The aim is to find, among 11 crystals that contain nickel, a crystal whose maximum atomic spin moment is 0.9 μB within 0.1 μB. Each candidate is calculated in turn with PW91 in SIESTA. Before these calculations, all structures had been relaxed with PBE.

Each candidate's density of states near the Fermi level is known from earlier calculations and appears in the following table.

```
candidate  structure  DOS within 0.2 eV of the Fermi level (states/eV per atom)
Co4NiRh           Cm                                                      0.972
MnCoNi2         Pmmm                                                      0.806
FeCoNiPd        Pmmm                                                      0.774
NiPt            R-3m                                                      1.529
FeNi         WC type                                                      0.838
ZnCdFeNi        Pmm2                                                      0.599
MnAlNiSn       F-43m                                                      0.616
CoNi2Pd       P4/mmm                                                      1.155
La2NiS4       I4/mmm                                                      0.670
Ni2Pd2Pt3        R3m                                                      1.662
MnNi2Sb      Heusler                                                      0.578
```

Earlier results for crystals that contain nickel show that those with a higher density of states near the Fermi level mostly have a smaller maximum atomic spin moment, and this guides the choice.

1. The first candidate is FeCoNiPd, and its maximum atomic spin moment comes out as 2.9 μB.
2. Too high, so the search moves to a higher density of states near the Fermi level. NiPt, at 1.529 states/eV per atom, gives 0.8 μB.

Its result matches the target of 0.9 μB within the tolerance, and the search stops after two runs.